Here we look for a crystal with a minimum direct gap of 0.92 eV, within 0.04 eV, among 12 crystals of space group Pm that contain sulfur. One candidate at a time is calculated with r2SCAN+rVV10 using VASP. One detail to keep in mind is that the crystal structures were relaxed with rev-vdW-DF2 before these calculations were made. Before starting, here is the mean atomic mass of each candidate, which is already known.

\begin{tabular}{lr}
\hline
candidate & mean atomic mass (u) \\
\hline
Ge3SnS4 & 58.1 \\
W2Mo2Te5S3 & 107.8 \\
GeSnPb2S4 & 91.7 \\
WMoSeS3 & 75.8 \\
Ge4Se3S & 69.9 \\
HfPtSe3S & 107.1 \\
Sn4TeSe2S & 99.1 \\
PtSnSe3S & 97.1 \\
Mo4Te5SeS2 & 97.1 \\
Pb4TeSe2S & 143.3 \\
ZrPtSe3S & 92.5 \\
Ge8Se7S & 72.9 \\
\hline
\end{tabular}

For crystals of space group Pm that contain sulfur, earlier results show a common pattern: when the mean atomic mass is higher, the minimum direct gap is mostly smaller. Let's use that to pick candidates. We begin with GeSnPb2S4. Its calculated minimum direct gap is 1.17 eV. The value lies above the target. A crystal with a higher mean atomic mass is therefore next: HfPtSe3S, whose mean atomic mass is 107.1 u. It gives 0.85 eV. This is too low, so a crystal with a lower mean atomic mass is taken next: Sn4TeSe2S, with 99.1 u. It gives 0.91 eV. This is the crystal we were looking for, so the search is finished.